### Identifying, among crystals that contain iron, a crystal with the required density

Calculations with SIESTA 5.4.2, using PBEsol, are performed candidate by candidate in order to find which of 11 crystals that contain iron has a density of 4.0 g/cm³, within 0.2 g/cm³.

The following table lists the known mean atomic mass of all candidates.

```
candidate  structure  mean atomic mass (u)
K2LiFeH6      P4/mmm                    15
FeSe       NiAs type                    67
MnFeNi2        I-4m2                    57
FeCu         WC type                    60
FeCuP2O7          C2                    27
NaFeN         P6_3mc                    31
Zn13Fe          C2/m                    65
VGaFe2       Heusler                    58
In8CdFe         C222                   109
LaFe2Si2      I4/mmm                    61
Mg2FeH6        Fm-3m                    12
```

Earlier results for crystals that contain iron show that those with a higher mean atomic mass mostly have a higher density, and this guides the choice of candidate.

For In8CdFe, the first crystal calculated, the density is 7.4 g/cm³. As the result exceeds the target, the next candidate should have a lower mean atomic mass. FeSe, with 67 u, yields 7.1 g/cm³. The next candidate, NaFeN, has a lower mean atomic mass, namely 31 u, since the last result was too high. Its value is 4.1 g/cm³. This is the crystal that was sought, and the search ends after three runs.